We seek the biaxial strain in the (0001) plane at which the minimum direct gap of ZrHfTiPb3O9 (P3m1) reaches 3.261 eV within 0.009 eV, using calculations with r2SCAN in VASP. Calculations are available only at -1, 0, +1 and +2 %.

We start at −1 %, which gives 3.321 eV. The first run used an extreme setting and gave a value above the target, so only settings on one side remain. The next is 0 %, which gives 3.263 eV. The result matches the target of 3.261 eV within tolerance, and no further runs are needed.